Target: a change in volume per atom of -0.86 % within 0.20 %, among 12 point defects in crystals that contain hafnium. Each candidate is calculated in turn with PBE+D3(BJ) in GPAW.

From previous calculations, the candidates have the following distances to the site's neighbours:

| candidate | crystal structure | defect | mean distance to neighbours (Å) |
|---|---|---|---|
| HfSnS4 | P-3m1 | As-doped, cell of 24 atoms | 2.69 |
| HfSe2 | CdI2 type | 5.56% P, −3% biaxial strain in the (0001) plane | 2.53 |
| ZrHf2Se6 | P-3m1 | S-doped, cell of 36 atoms | 2.55 |
| ZrHfTeS3 | P3m1 | 16.7% As | 2.75 |
| Hf3TeSe3S2 | P3m1 | Sb-doped, cell of 36 atoms | 2.88 |
| ZrHfSe4 | P-3m1 | I-doped, cell of 36 atoms | 2.98 |
| Hf4Te5Se3 | P3m1 | 16.7% P | 2.56 |
| HfPtSe4 | P-3m1 | La-doped, cell of 24 atoms | 2.91 |
| HfTiS4 | P-3m1 | Bi-doped, cell of 24 atoms | 2.96 |
| ZrHf2S6 | P-3m1 | I-doped, cell of 36 atoms | 2.93 |
| ZrHfSe2S2 | P-3m1 | Cl-doped, cell of 24 atoms | 2.65 |
| Hf2SeS3 | P3m1 | Sc-doped, −1.5% biaxial strain in the (0001) plane, cell of 24 atoms | 2.55 |

Among point defects in crystals that contain hafnium, those with a larger distance to the site's neighbours have mostly had a larger change in volume per atom in earlier results, which guides the search. Candidate 1 is Hf4Te5Se3 with 16.7% P, with a change in volume per atom of -1.92 %. Below the target, so a larger distance to the site's neighbours is tried next. Cl-doped ZrHfSe2S2, at 2.65 Å, gives -1.03 %. Match found after two runs: this crystal meets -0.86 % within tolerance.